**Finding the pressure that gives Cu (hcp) a chosen lattice parameter c**

What pressure gives Cu (hcp) a lattice parameter c of 4.0749 Å, within 0.0030 Å? PBEsol calculations in VASP provide the answer. Calculations are available only at 0, 3, 6 and 9 GPa.

The first result, at 9 GPa, is 4.0553 Å. 3 GPa comes next and gives 4.0971 Å. It was chosen because the value so far is too low and pressure usually shortens the lattice parameters.

A linear estimate from the last two runs puts the target near 6.2 GPa. The closest available setting is 6 GPa, which gives 4.0751 Å. This meets the target of 4.0749 Å within the tolerance after three runs.